We have 10 crystals of space group P-43m. We want one with a density of 4.3 g/cm³, give or take 0.1 g/cm³. Each candidate is calculated in turn with WC in Quantum ESPRESSO.

For each candidate, the mean atomic mass is already known:

<table>
<tr><th>candidate</th><th>mean atomic mass (u)</th></tr>
<tr><td>GaAl3N4</td><td>25.8</td></tr>
<tr><td>Mg3ZnSe4</td><td>56.8</td></tr>
<tr><td>Na2Mg3Te4</td><td>69.9</td></tr>
<tr><td>MgZn3Se4</td><td>67.0</td></tr>
<tr><td>Na2Cd3Te4</td><td>99.3</td></tr>
<tr><td>Hg3PbTe4</td><td>164.9</td></tr>
<tr><td>Ga3InSb4</td><td>101.4</td></tr>
<tr><td>MgHg3Te4</td><td>142.1</td></tr>
<tr><td>SiGeC4N8</td><td>18.6</td></tr>
<tr><td>Ga3InP4</td><td>56.0</td></tr>
</table>

We know something from earlier results. In crystals of space group P-43m, the density is mostly higher when the mean atomic mass is higher. The search uses this.

1. The search begins with MgZn3Se4, which gives 4.8 g/cm³.
2. The result is too high. Ga3InP4 has a lower mean atomic mass, namely 56.0 u. It comes out at 4.3 g/cm³.

That crystal meets the target of 4.3 g/cm³. The search ends after two runs.